Search for a given mean nearest-neighbour distance among crystals that contain platinum

Which of 12 crystals that contain platinum has a mean nearest-neighbour distance of 2.51 Å, within 0.02 Å? Candidates are calculated one after another with PBE in VASP.

The mean atomic mass of each candidate is already known:

| candidate | structure | mean atomic mass (u) |
|---|---|---|
| PtMo | CsCl type | 146 |
| Pd5PtSiGe2 | Pm | 100 |
| Ta12AlAgPt2 | P2/m | 169 |
| YPt2Sn2 | I4/mmm | 143 |
| LuPt3 | Cu3Au type | 190 |
| YPtSb | half-Heusler | 135 |
| Ni2PdPtIr4Si8 | Cm | 88 |
| Li2Pt | P6_3/mmc | 70 |
| Ni3Pd2PtSi3 | Pm | 74 |
| Mn2NiPt | I4/mmm | 91 |
| Ta6AlPt | Pm-3 | 163 |
| Mn3Co2Pt5 | P2/m | 126 |

Earlier results for crystals that contain platinum show that those with a higher mean atomic mass mostly have a larger mean nearest-neighbour distance. This guides the choice among the candidates. For Mn3Co2Pt5, the first candidate, the calculation gives 2.67 Å. Too high a value calls for a lower mean atomic mass. The candidate Ni2PdPtIr4Si8, with 88 u, is calculated next and gives 2.39 Å. Joining the two latest results by a straight line points to a mean atomic mass of roughly 104 u. Pd5PtSiGe2, with 100 u, is nearest among those left and yields 2.50 Å. The search ends here, since this crystal meets the target of 2.51 Å.